**Which of the crystals that contain titanium has the formation energy we want?**

The search here runs through 15 crystals that contain titanium, looking for a formation energy of -0.6557 eV/atom within 0.0400 eV/atom. Each candidate is calculated in turn with PBE+D3(BJ), using VASP 6.6.1. For every candidate, the mean nearest-neighbour distance is known from previous calculations:

| candidate | structure | mean nearest-neighbour distance (Å) |
|---|---|---|
| Ti3SnN4Cl4 | Cmm2 | 2.1487 |
| TiSn2Se3S3 | P3m1 | 2.5785 |
| HfTiSe2S2 | P2/m | 2.4955 |
| Ti2GeO2 | I-4m2 | 1.9810 |
| TiSeS | C2/m | 2.4451 |
| Ti3ReSe3S5 | P3m1 | 2.4554 |
| TiTeSe | P6_3mc | 2.6241 |
| Ti2BrN2F | Pmm2 | 2.1035 |
| TiMoTe2S2 | P3m1 | 2.5206 |
| TiNbSnTe6 | Cm | 2.7907 |
| TiW3Se5S3 | P3m1 | 2.4733 |
| TiNbI8 | C2 | 2.6875 |
| Ti2Te3Se | P3m1 | 2.6980 |
| ZrTiS4 | P3m1 | 2.4879 |
| Hf3TiS8 | P2/m | 2.4867 |

Earlier results for crystals that contain titanium show that those with a larger mean nearest-neighbour distance mostly have a higher formation energy as well, which helps guide the choice.

To begin, TiMoTe2S2 is calculated. Its formation energy is -0.7536 eV/atom. Since the value is below the target, TiSn2Se3S3 follows, its mean nearest-neighbour distance of 2.5785 Å being larger. It returns -0.6784 eV/atom. That matches the target of -0.6557 eV/atom, so this crystal is the one sought.